## Selection from crystals of three elements for a given phonon-limited resistivity at 300 K

Search among 11 crystals of three elements for a phonon-limited resistivity at 300 K of 21.52 μΩ cm within 1.00 μΩ cm, calculating one candidate at a time with PBEsol in the unnamed plane-wave code. Each candidate already has a calculated Drude plasma energy, listed below.

```json
[
  {"candidate": "Ta2NbC3", "structure": "P-3m1", "Drude plasma energy (eV)": 7.5},
  {"candidate": "ZrTi2N3", "structure": "I4/mmm", "Drude plasma energy (eV)": 6.6},
  {"candidate": "NiCu2Pt", "structure": "P4/mmm", "Drude plasma energy (eV)": 6.0},
  {"candidate": "Zr3CN2", "structure": "Immm", "Drude plasma energy (eV)": 6.9},
  {"candidate": "Ta2Al3Ni", "structure": "R-3m", "Drude plasma energy (eV)": 3.5},
  {"candidate": "TiTa2C3", "structure": "P-3m1", "Drude plasma energy (eV)": 6.7},
  {"candidate": "Mo2BAs", "structure": "P-6m2", "Drude plasma energy (eV)": 4.2},
  {"candidate": "In2CuAg", "structure": "P-3m1", "Drude plasma energy (eV)": 8.4},
  {"candidate": "Nb3CN", "structure": "R3m", "Drude plasma energy (eV)": 5.2},
  {"candidate": "TaNbGe", "structure": "P3m1", "Drude plasma energy (eV)": 4.8},
  {"candidate": "LaRu2P2", "structure": "I4/mmm", "Drude plasma energy (eV)": 4.5}
]
```

The choice is guided by earlier results for crystals of three elements: where the Drude plasma energy is higher, the phonon-limited resistivity at 300 K is mostly lower.

The first candidate, NiCu2Pt, gives 6.58 μΩ cm. The value lies below the target, and a candidate with a lower Drude plasma energy is taken: Ta2Al3Ni (3.5 eV), which gives 23.08 μΩ cm. The last two results, joined by a straight line, reach the target at a Drude plasma energy of approximately 3.7 eV. The next candidate is therefore Mo2BAs (4.2 eV), giving 21.08 μΩ cm. This crystal meets the target of 21.52 μΩ cm within tolerance. Search ends.